# Finding a crystal with a set minimum direct gap among crystals of three elements

Of 13 crystals of three elements, we looked for one with a minimum direct gap of 0.98 eV to within 0.09 eV, calculating the minimum direct gap with PBE in FLEUR for one candidate at a time. The geometries used here came from an earlier relaxation with PBEsol.

The table gives the mean atomic mass of each candidate, known in advance.

```
candidate,structure,mean atomic mass (u)
BaMg2P2,P-3m1,49.58
Na2NiO2,Immm,27.33
Al3BiO6,R3,38.59
AlInP2,P-4m2,50.94
AlAgSe2,I-42d,73.20
Mg5ZnO6,C2/m,23.57
PbTiO3,Amm2,60.61
LuTlTe2,I4/mcm,158.64
Si3CO8,C2/m,18.69
Si2Ge3Sn,I-4m2,65.46
LaAlO3,P3m1,42.78
Ba3Zr2O7,I4/mmm,58.87
TiNiSn,half-Heusler,75.09
```

For crystals of three elements, a higher mean atomic mass had mostly come with a smaller minimum direct gap in earlier results, so the search followed that trend.

We started with LaAlO3, which gave 2.71 eV. Too high: the next choice was TiNiSn, whose mean atomic mass was higher at 75.09 u. The result was 1.22 eV. The value exceeded the target, so we moved to a higher mean atomic mass and took LuTlTe2 (158.64 u), which gave 0.97 eV. With this result the crystal was identified, and the search was complete.